Which of the crystals of three elements reaches a given bulk modulus

Among 15 crystals of three elements, the search looks for one with a bulk modulus of 79.7 GPa (within 7.0 GPa). Each candidate is calculated separately with PET-OMAD-S in UPET.

The following table collects the volume per atom of the candidates, as found in earlier calculations.

```
candidate  structure  volume per atom (Å³)
ScZr2B6         R-3m                  10.0
CaCd3F8        Pm-3m                  13.1
GeSn2Pb         P3m1                  33.1
Ta5Sb2As2       C2/m                  19.1
Be4TeS3        P-43m                  16.0
TaNbC2        P4/nmm                  11.0
LuInPd2      Heusler                  18.1
In6SbAs5          Cm                  29.3
VPt2Si3       Pmc2_1                  14.1
LiAlS2         I-42d                  19.5
In3Ag12Au       Pmmm                  17.4
Si5Ge2C        P-42m                  17.7
Li3MgAl4       P-4m2                  16.7
LaSiGe      P6_3/mmc                  22.0
Y3Si2Br        P-3m1                  24.8
```

Within crystals of three elements, previous results show an opposite trend between the two properties: as the volume per atom increases, the bulk modulus mostly decreases. The next candidate is chosen with this in mind.

The first candidate is VPt2Si3, and its bulk modulus comes out as 185.3 GPa.

Too high, so the next choice is Y3Si2Br, whose volume per atom is larger (24.8 Å³). The result is 43.8 GPa.

Drawing a straight line through the last two points gives a volume per atom of roughly 22.1 Å³ for the target, and the nearest remaining candidate, LaSiGe (22.0 Å³), yields 72.9 GPa.

This crystal meets the target of 79.7 GPa, which ends the search.